## Finding a wanted basal-plane thermal expansion coefficient at 300 K among crystals that contain palladium

Which of 11 crystals that contain palladium has a basal-plane thermal expansion coefficient at 300 K of 35.4 ×10⁻⁶/K, to within 1.0 ×10⁻⁶/K? We calculate the basal-plane thermal expansion coefficient at 300 K one candidate at a time with PET-OMAD-S in UPET 0.3.1.

From earlier calculations, the candidates have the following shear moduli.

```json
[
  {"candidate": "Hg2Pd (P4/mmm)", "shear modulus (GPa)": 26.2},
  {"candidate": "CuPdSb2 (P-3m1)", "shear modulus (GPa)": 29.6},
  {"candidate": "BaPdAs (P-6m2)", "shear modulus (GPa)": 18.8},
  {"candidate": "Rb2PdC2 (P-3m1)", "shear modulus (GPa)": 14.2},
  {"candidate": "In3Pd2 (P-3m1)", "shear modulus (GPa)": 36.8},
  {"candidate": "K2PdC2 (P-3m1)", "shear modulus (GPa)": 15.6},
  {"candidate": "InAuPd2 (P-3m1)", "shear modulus (GPa)": 35.5},
  {"candidate": "BePd2 (I4/mmm)", "shear modulus (GPa)": 71.1},
  {"candidate": "Cs2PdC2 (P-3m1)", "shear modulus (GPa)": 11.6},
  {"candidate": "PdTe (NiAs type)", "shear modulus (GPa)": 24.1},
  {"candidate": "LiPd (WC type)", "shear modulus (GPa)": 40.7}
]
```

In earlier results for crystals that contain palladium, a higher shear modulus usually came with a smaller basal-plane thermal expansion coefficient at 300 K. The search makes use of this.

For PdTe, the first candidate, the basal-plane thermal expansion coefficient at 300 K is 12.8 ×10⁻⁶/K. The result is below the target. Next is Cs2PdC2, with a lower shear modulus of 11.6 GPa, which gives 41.1 ×10⁻⁶/K. A straight line through the last two results puts the target at a shear modulus of about 14.1 GPa. Of the crystals left, Rb2PdC2 comes nearest, at 14.2 GPa, and gives 35.9 ×10⁻⁶/K. This crystal is the one we were looking for.